### Matching a target maximum gap near the Fermi level within aluminium-doped crystals

Using PBEsol in VASP 6.6.1, I calculate the maximum gap near the Fermi level of 14 aluminium-doped crystals one at a time until one reaches 2.1 eV within 0.2 eV. Earlier calculations provide the distance to the site's neighbours for all candidates, as follows.

```
candidate    crystal structure                             defect  mean distance to neighbours (Å)
SiGe               zinc blende         Al-doped, cell of 32 atoms                            2.447
Zn2SeS                    P3m1         Al-doped, cell of 36 atoms                            2.373
ZnS                        R3m         Al-doped, cell of 30 atoms                            2.288
ZnSiAsP                     Cc         Al-doped, cell of 32 atoms                            2.387
MgZnSiO4            I2_12_12_1         Al-doped, cell of 28 atoms                            1.794
Mg3ZnSn2O8                R-3m         Al-doped, cell of 28 atoms                            1.827
Si2CO2                       –  Al-doped, sheet, cell of 20 atoms                            1.881
Cd4Se3S                  P-43m         Al-doped, cell of 32 atoms                            2.401
Si3Ge3N8                    R3         Al-doped, cell of 28 atoms                            1.878
Cd3HgSeS3                  R3m         Al-doped, cell of 32 atoms                            2.345
Sc2O3                     R-3c         Al-doped, cell of 40 atoms                            1.982
Zn3Cd3Se2S4               P3m1         Al-doped, cell of 36 atoms                            2.371
Mg3ZnO4                  Pm-3m         Al-doped, cell of 64 atoms                            1.951
HfGeO4                  I4_1/a         Al-doped, cell of 24 atoms                            1.802
```

For aluminium-doped crystals, earlier results link a larger distance to the site's neighbours to a lower value of maximum gap near the Fermi level in most cases. I pick candidates with this in mind. The search begins with Al-doped MgZnSiO4. Its maximum gap near the Fermi level is 3.1 eV. The result is above the target. Next is Al-doped Mg3ZnO4, with a larger distance to the site's neighbours of 1.951 Å, which gives 2.1 eV. That matches the target of 2.1 eV within the tolerance, and I stop after two runs.